The question is at which biaxial strain in the (11-20) plane the maximum zone-centre phonon frequency without LO shift of ZnS (wurtzite) reaches 482 cm⁻¹, within 1 cm⁻¹. I answered it with Stillinger-Weber calculations in LAMMPS. Runs are possible only at -3, -1.5, 0, +1.5 and +3 %.

The first run, at 0 %, gives 473 cm⁻¹. That is too low, and one run does not show which way to go, so the second run is at +1.5 %. It gives 468 cm⁻¹. The linear estimate from the last two runs is about -2.7 %. The closest setting available is -3 %, giving 482 cm⁻¹. This meets the target of 482 cm⁻¹ within the tolerance, and the search stops after three runs.